# Screening zinc-doped crystals that contain nitrogen for a target maximum gap near the Fermi level

Among 12 zinc-doped crystals that contain nitrogen, one with a maximum gap near the Fermi level of 1.53 eV, within 0.08 eV, is sought. The maximum gap near the Fermi level is obtained with PBEsol in VASP, one candidate per run.

The distance to the site's neighbours of each candidate is known from earlier calculations and is listed below.

<table>
<tr><th>candidate</th><th>crystal structure</th><th>defect</th><th>mean distance to neighbours (Å)</th></tr>
<tr><td>Al2Ga3InN6</td><td>P-4m2</td><td>Zn-doped, cell of 48 atoms</td><td>2.02</td></tr>
<tr><td>GaAlN2</td><td>Cm</td><td>Zn-doped, cell of 36 atoms</td><td>2.01</td></tr>
<tr><td>Sc2GaN3</td><td>I4/mmm</td><td>Zn-doped, cell of 30 atoms</td><td>2.28</td></tr>
<tr><td>GaN</td><td>Cmc2_1</td><td>Zn-doped, −1.2% biaxial strain in the (11-20) plane, cell of 32 atoms</td><td>1.99</td></tr>
<tr><td>Ga2InN3</td><td>P6_3mc</td><td>Zn-doped, cell of 36 atoms</td><td>1.99</td></tr>
<tr><td>Al2GaInN4</td><td>P3m1</td><td>Zn-doped, cell of 32 atoms</td><td>2.02</td></tr>
<tr><td>ScAlInN3</td><td>P3m1</td><td>Zn-doped, −1.5% biaxial strain in the (0001) plane, cell of 24 atoms</td><td>2.26</td></tr>
<tr><td>ScAlGaN3</td><td>I4mm</td><td>Zn-doped, cell of 30 atoms</td><td>2.20</td></tr>
<tr><td>Sc2InN3</td><td>Amm2</td><td>Zn-doped, cell of 24 atoms</td><td>2.15</td></tr>
<tr><td>ScGaInN3</td><td>P3m1</td><td>Zn-doped, cell of 24 atoms</td><td>2.22</td></tr>
<tr><td>Al3GaB2N6</td><td>Cm</td><td>Zn-doped, cell of 36 atoms</td><td>1.96</td></tr>
<tr><td>Sc3InN4</td><td>R-3m</td><td>Zn-doped, cell of 32 atoms</td><td>2.29</td></tr>
</table>

The candidates are zinc-doped crystals that contain nitrogen. For such zinc-doped crystals that contain nitrogen, earlier results link a larger distance to the site's neighbours with a smaller maximum gap near the Fermi level in most cases. The choice relies on this link.

The search starts with Zn-doped GaAlN2, which gives 2.67 eV. The value exceeds the target, so the search moves to a larger distance to the site's neighbours. Zn-doped Sc2InN3, at 2.15 Å, gives 1.17 eV. The result is too low, so the next candidate has a smaller distance to the site's neighbours: Zn-doped Al2Ga3InN6, at 2.02 Å. It gives 1.50 eV. The result matches the target of 1.53 eV within the tolerance, so this crystal is the one sought.